For Sc2Al3B3N8 (Pm), the aim is a density of 3.50 g/cm³ within 0.01 g/cm³, reached by varying the pressure. The runs use PBEsol in VASP 6.6.1. Runs can be carried out at 0, 2, 4 and 8 GPa, and at no other setting.

Starting at 0 GPa, the calculation returns 3.47 g/cm³.

It is known that pressure raises the density. As the result so far is too low, the search moves to 4 GPa, where the value is 3.54 g/cm³.

By a linear estimate through the last two points, the target lies at about 1.7 GPa. The next run therefore uses 2 GPa and gives 3.51 g/cm³.

The run at 2 GPa gives 3.51 g/cm³, which meets the target of 3.50 g/cm³. The search required three runs.

All runs described above appear in the table below, in the order of their execution.

```
pressure (GPa)  density (g/cm³)
0                          3.47
4                          3.54
2                          3.51
```